We want the biaxial strain in the (0001) plane that brings the volume per atom of SiPbC2 (R3m) to 13.7 Å³, give or take 0.1 Å³. Calculations with PBE, run in VASP, are used to find it. We can run at -3, -2, -1 and 0 % and at no other settings.

We begin at 0 %, which gives 14.4 Å³. Because stretching a crystal usually gives it more volume, and the current value is too high, -2 % is the setting to try next. It gives 13.9 Å³. Drawing a straight line through the last two points puts the target near -2.8 %. We run the nearest available setting, -3 %, and get 13.7 Å³. This meets the target of 13.7 Å³ to within the tolerance, and the search ends.